I was looking for one among 17 crystals that contain indium with a mean nearest-neighbour distance of 1.9359 Å, to within 0.0300 Å. Each candidate was calculated in turn in MACE 0.3.16 using MACE-MPA-0+D3(BJ). The table below gives the known mean atomic mass of each candidate.

```
candidate              mean atomic mass (u)
YAl2Ga2InN6 (P1)                      40.10
AlGaIn3N5 (R3m)                       51.12
Al3GaIn2N6 (P31m)                     38.70
Mg2In2Te2S3 (P-3m1)                   69.96
GaInN2 (Pmc2_1)                       53.14
ScInN2 (Imma)                         46.95
Ga2In2Sb3As (Pm)                     101.16
InTlS3 (R3m)                          83.08
ZnIn4CdO8 (F-43m)                     54.65
GaIn5As2P4 (P1)                       76.46
GaInP2 (R3m)                          61.62
Ga3InSb4 (P-43m)                     101.38
AlIn3Hg2Te8 (C2)                     128.10
Al2GaIn9Te3Se9 (P31m)                 93.78
In2SiGeO7 (Cm)                        40.21
Sc3Ga2InN6 (C2/m)                     39.43
InAuSe2 (P-4m2)                      117.43
```

Earlier results for crystals that contain indium showed that those with a higher mean atomic mass mostly had a larger mean nearest-neighbour distance, so I used that to guide the choice.

I started with ZnIn4CdO8, which gave 2.1397 Å.

Too high, so I moved to a lower mean atomic mass and tried Al3GaIn2N6, whose mean atomic mass is 38.70 u. The result was 1.9352 Å.

Al3GaIn2N6 met the target with 1.9352 Å, after two runs.